## Selection by mean nearest-neighbour distance within a set of crystals of space group Pm

The question is which of 11 crystals of space group Pm has a mean nearest-neighbour distance of 2.52 Å, within 0.02 Å. The mean nearest-neighbour distance is calculated one candidate at a time with PBEsol in VASP.

For every candidate, the mean atomic mass is known in advance. It is listed below.

\begin{tabular}{lr}
\hline
candidate & mean atomic mass (u) \\
\hline
ZrTiTa2Si4 & 77 \\
Ta2NbAs2P & 106 \\
MnCo2NiB4 & 34 \\
MgZnSn2Se4 & 80 \\
Ga3AlAs4 & 67 \\
ZrGe2SnO6 & 45 \\
NiPd3Ru2Si3 & 74 \\
Hf2Ti2Si3Ge & 76 \\
Al2GaIn5Sb2N6 & 64 \\
Mg2In2HgSi & 84 \\
Al3In2B3N8 & 28 \\
\hline
\end{tabular}

For crystals of space group Pm, earlier results link the mean atomic mass and the mean nearest-neighbour distance. Where the mean atomic mass is higher, the mean nearest-neighbour distance is mostly larger. This guides the selection.

First, Mg2In2HgSi is calculated. The result is 2.80 Å.

This is too high. A crystal with a lower mean atomic mass is next: Al2GaIn5Sb2N6, with 64 u. It gives 2.11 Å.

The target is estimated at a mean atomic mass of about 76 u by a straight line through the last two points, and Hf2Ti2Si3Ge, with 76 u, is the closest remaining choice. It gives 2.52 Å.

This crystal meets the requirement. The search ends after three runs.